For Ti2SiPbO8 (P3m1), the pressure that brings the lattice parameter a to 5.832 Å within 0.004 Å was sought through calculations with PBEsol in the unnamed plane-wave code. No settings other than 0, 1, 2, 3 and 4 GPa can be used in the calculations.

At 0 GPa, the first calculation yielded 5.885 Å.
Because pressure usually shortens the lattice parameters, a value that is too high indicates on which side the next setting should lie. Accordingly, 2 GPa was tried, with a result of 5.840 Å.
The change was in the correct direction but insufficient. A run at 4 GPa, further along, gave 5.796 Å.
As the target is bracketed by 2 GPa and 4 GPa, the next calculation was carried out at 3 GPa, which gave 5.818 Å.
No setting was found to meet the target. Results for 2 GPa and 3 GPa, which are adjacent among the available settings, enclose 5.832 Å, yet both lie outside the tolerance. Linear interpolation places the target near 2.4 GPa. The closest result, 5.840 Å, was obtained for 2 GPa.